Setting strain along [111] under uniaxial stress so that InSb (zinc blende) has the wanted transverse strain

Which strain along [111] under uniaxial stress gives InSb (zinc blende) a transverse strain of 0.14 %, within 0.02 %? Each run is a PET-MAD-S 1.6 calculation in UPET 0.3.1. Only the settings -1, -0.5, +0.5 and +1 % are open for runs.

Initial setting +0.5 % gives -0.10 %.

So far the result is too low. Because a crystal that is stretched in one direction usually shrinks across it, the search moves to -1 %. The result there is 0.25 %.

From a linear estimate, the target lies at about -0.53 %. Running the nearest setting, -0.5 %: 0.14 %.

This meets the target within the tolerance, and no further runs are needed.

The table gives every run in the order it was carried out.

| strain (%) | transverse strain (%) |
|---|---|
| 0.5 | -0.10 |
| -1 | 0.25 |
| -0.5 | 0.14 |